# Which of the films that contain phosphorus has the wanted surface energy

This record follows a search through 8 films that contain phosphorus for a surface energy of 0.814 J/m², within 0.008 J/m². Each candidate is calculated in turn with PET-OMat-S+D3(BJ), using UPET. The table below lists the mean nearest-neighbour distance of each candidate, taken from earlier calculations.

```json
[
  {"candidate": "In3SbP2(11-20)", "crystal structure": "P3m1", "film": "8.7 Å", "mean nearest-neighbour distance (Å)": 2.60},
  {"candidate": "Al5Sb2P3(100)", "crystal structure": "I-4m2", "film": "4.1 Å", "mean nearest-neighbour distance (Å)": 2.37},
  {"candidate": "Ga6As5P(010)", "crystal structure": "Cm", "film": "17.9 Å", "mean nearest-neighbour distance (Å)": 2.42},
  {"candidate": "Ga3Sb2P(100)", "crystal structure": "Imm2", "film": "6.2 Å", "mean nearest-neighbour distance (Å)": 2.46},
  {"candidate": "Al2In3SbP4(010)", "crystal structure": "Cm", "film": "4.1 Å", "mean nearest-neighbour distance (Å)": 2.43},
  {"candidate": "Ga3SbAsP(100)", "crystal structure": "Imm2", "film": "8.1 Å", "mean nearest-neighbour distance (Å)": 2.44},
  {"candidate": "In2SbP(11-20)", "crystal structure": "P3m1", "film": "8.9 Å", "mean nearest-neighbour distance (Å)": 2.62},
  {"candidate": "Ga2AsP(001)", "crystal structure": "C2/m", "film": "6.7 Å", "mean nearest-neighbour distance (Å)": 2.36}
]
```

We rely on a trend seen in earlier results for films that contain phosphorus. Those with a larger mean nearest-neighbour distance mostly have a lower surface energy.

The search begins with Ga3Sb2P(100), and the result is 0.737 J/m². Too low. Moving to a smaller mean nearest-neighbour distance, the search takes Ga6As5P(010), at 2.42 Å, which returns 0.813 J/m². This crystal is the one the search was for. It took two runs to find it.